## Lattice parameter a of ScPb2PS6 (Fm-3m) against pressure, aiming for a target value

We want the pressure that brings the lattice parameter a of ScPb2PS6 (Fm-3m) to 9.145 Å, give or take 0.010 Å. Calculations with optB86b-vdW, run in VASP 6.6.1, are used to find it. We can run at 0, 2, 4 and 8 GPa and at no other settings.

We begin at 0 GPa, which gives 9.428 Å. Current result too high. Physically, pressure usually shortens the lattice parameters. That points towards 2 GPa, which returns 9.344 Å. A straight line through the last two runs reaches the target at about 6.7 GPa. The nearest setting available is 8 GPa, which gives 9.144 Å. That is within the tolerance of the target, so the search stops here after three runs.